# Finding the share of Se replaced by Te that gives Sn4Se3S5 (R3m) the wanted lattice parameter c

Using MACE-MPA-0 in MACE 0.3.16, I searched for the share of Se replaced by Te at which the lattice parameter c of Sn4Se3S5 (R3m) equals 19.278 Å, within a tolerance of 0.050 Å. Runs are possible only at the following settings: 0, 33.3, 66.7 and 100 %.

The calculation at 0 %, the first of the series, gave 18.633 Å. 66.7 % was tried next, because the first run, made at the end of the range of settings, gave a value that was too low and left candidates on one side only. It gave 19.262 Å. With this result the target is met within the tolerance, after two runs.